To find which of 8 crystals of space group Pm-3m has a mean nearest-neighbour distance of 2.77 Å within 0.02 Å, we run PW91 calculations in SIESTA, one candidate at a time. We already know the mean atomic mass of each candidate, collected in the table below.

\begin{tabular}{lr}
\hline
candidate & mean atomic mass (u) \\
\hline
Li12Ag3Hg & 38.0 \\
Ca3GeN & 41.4 \\
Sn & 118.7 \\
Li12AgHg3 & 49.6 \\
Ca3GeP & 44.8 \\
Na3ClO & 24.1 \\
Ca3GeAs & 53.6 \\
Na3BrO & 33.0 \\
\hline
\end{tabular}

The choice is guided by earlier results for crystals of space group Pm-3m: those whose mean atomic mass is higher mostly have a mean nearest-neighbour distance that is larger.

Starting with Ca3GeP, the calculation gives 2.91 Å.

Since the result is above the target, the next candidate should have a lower mean atomic mass. We pick Na3ClO (24.1 u), which gives 2.46 Å.

A linear estimate through the two most recent results gives a mean atomic mass of about 38.4 u. Of the candidates still available, Li12Ag3Hg lies nearest at 38.0 u, and its result is 2.77 Å.

That makes it the crystal the search was after, and it ends after three runs.